Finding the pressure that gives LuPO4 (I4_1/amd) a desired mean nearest-neighbour distance

Calculations with PBEsol in GPAW are used to determine the pressure at which LuPO4 (I4_1/amd) reaches a mean nearest-neighbour distance of 1.6461 Å, allowing a deviation of 0.0010 Å. Calculations are available only at 0, 3, 6 and 12 GPa, so the answer can be given only in terms of these settings.

At 0 GPa, the initial run produces 1.6718 Å. It is established that pressure usually brings the atoms closer together. As the value found up to this point is too high, the search continued at 3 GPa, where the calculation gave 1.6645 Å.

Drawing a straight line through the two most recent runs places the target at roughly 10.6 GPa, so the next run is made at the nearest available setting, 12 GPa, and gives 1.6461 Å. Since this agrees with the target of 1.6461 Å within the tolerance, no further runs are needed.

For reference, the table that follows lists every run discussed so far, arranged in the sequence in which it was performed.

```
pressure (GPa),mean nearest-neighbour distance (Å)
0,1.6718
3,1.6645
12,1.6461
```